**Finding the biaxial strain in the (100) plane that gives Cu4Ag (C2/m) a chosen density**

At which biaxial strain in the (100) plane does the density of Cu4Ag (C2/m) reach 9.72 g/cm³, within 0.01 g/cm³? Calculations with PBEsol in VASP answer this. The possible settings are -1, 0, +1 and +2 %. Values between them were not calculated.

At +1 %, the first result is 9.58 g/cm³. The result so far was too low. Since stretching a crystal usually lowers its density, the next run used 0 %. It gave 9.63 g/cm³. A linear estimate from the last two runs puts the target near −1.8 %. The closest setting is −1 %, which gives 9.72 g/cm³. This is close enough to the target. The search took three runs in all.